Task: find, among 13 films with (11-20) faces that contain nitrogen, a crystal whose band gap is 2.492 eV (tolerance 0.070 eV). Method: r2SCAN, program: unnamed code, one candidate per run. From earlier calculations, the mean nearest-neighbour distance of every candidate is known. The values are:

```json
[
  {"candidate": "YAlInN3(11-20)", "crystal structure": "P3m1", "film": "8.1 Å", "mean nearest-neighbour distance (Å)": 2.0379},
  {"candidate": "GaInN2(11-20)", "crystal structure": "R-3m", "film": "4.7 Å", "mean nearest-neighbour distance (Å)": 2.1323},
  {"candidate": "NbN(11-20)", "crystal structure": "WC type", "film": "10.3 Å", "mean nearest-neighbour distance (Å)": 2.1662},
  {"candidate": "Y3AlN4(11-20)", "crystal structure": "R-3m", "film": "8.3 Å", "mean nearest-neighbour distance (Å)": 2.1742},
  {"candidate": "Ti2AlN(11-20)", "crystal structure": "P6_3/mmc", "film": "4.5 Å", "mean nearest-neighbour distance (Å)": 2.1681},
  {"candidate": "Y2GaInN4(11-20)", "crystal structure": "R-3m", "film": "6.7 Å", "mean nearest-neighbour distance (Å)": 2.1009},
  {"candidate": "InN(11-20)", "crystal structure": "wurtzite", "film": "3.6 Å", "mean nearest-neighbour distance (Å)": 2.0542},
  {"candidate": "TiNbCN(11-20)", "crystal structure": "R3m", "film": "7.7 Å", "mean nearest-neighbour distance (Å)": 2.0640},
  {"candidate": "YZrN2(11-20)", "crystal structure": "R-3m", "film": "13.2 Å", "mean nearest-neighbour distance (Å)": 2.2496},
  {"candidate": "Al2PN(11-20)", "crystal structure": "P3m1", "film": "8.7 Å", "mean nearest-neighbour distance (Å)": 1.9727},
  {"candidate": "WN(11-20)", "crystal structure": "WC type", "film": "5.7 Å", "mean nearest-neighbour distance (Å)": 2.1000},
  {"candidate": "Al4PN3(11-20)", "crystal structure": "P3m1", "film": "4.9 Å", "mean nearest-neighbour distance (Å)": 1.8879},
  {"candidate": "CdCN2(11-20)", "crystal structure": "R-3m", "film": "12.3 Å", "mean nearest-neighbour distance (Å)": 1.4947}
]
```

Among films with (11-20) faces that contain nitrogen, a larger mean nearest-neighbour distance has mostly gone with a smaller band gap in earlier results. The search uses this as a guide.

Y3AlN4(11-20) is calculated first and gives 0.879 eV.

Too low, so a smaller mean nearest-neighbour distance is chosen: Al4PN3(11-20), at 1.8879 Å. Result: 1.859 eV.

The last result is too low, so the next candidate has a smaller mean nearest-neighbour distance: CdCN2(11-20), with 1.4947 Å. It gives 2.535 eV.

The result is within the tolerance, so this is the crystal that was looked for.